## Searching crystals that contain bismuth for a chosen volume per atom

We have 12 crystals that contain bismuth and want one with a volume per atom of 11.02 Å³, within 0.80 Å³. The volume per atom is calculated for one candidate at a time, with PBEsol using VASP. We start from the mean atomic mass, which is known for all candidates. It is listed here:

```
candidate	mean atomic mass (u)
BiSbO3 (R-3)	76
Ga4Bi3Sb (P-43m)	128
CaMg2BiP (P3m1)	66
Cr2BiSb3 (Pm)	113
Ga4Bi2SbP (I-42m)	106
AlGa5Bi6 (P3m1)	136
MnPdBiSb (P3m1)	123
Li2CuBi (Heusler)	72
TiFeRuBiO6 (R3)	51
BiVO4 (P-4m2)	54
SrCaZn4Bi4 (P2/m)	123
Ge2SnPbBi4Te10 (P1)	144
```

Since earlier results for crystals that contain bismuth show that a higher mean atomic mass mostly goes with a larger volume per atom, we can use the mean atomic mass to guide the choice. For the first candidate, Li2CuBi, the volume per atom is 16.43 Å³. This is too high, so a crystal with a lower mean atomic mass comes next: TiFeRuBiO6, with 51 u. It gives 11.39 Å³. Since the result lies within the tolerance of the target, this is the crystal we were searching for.